Setting the thickness of a film with (11-20) faces to reach a chosen surface energy in HfWN2 (P-6m2)

The task is to set the thickness of a film with (11-20) faces so that the surface energy of HfWN2 (P-6m2) is 2.68 J/m², give or take 0.01 J/m². We use PBEsol calculations in the unnamed code. The runs are limited to 4.4, 5.8, 7.3 and 8.8 Å.

At 8.8 Å, the first run gives 2.65 J/m².

The search started at one end of the range, and the result was too low. That leaves only the settings on one side. I chose 7.3 Å for the next run. The result was 2.68 J/m². So the target of 2.68 J/m² is met within the tolerance. It took two runs.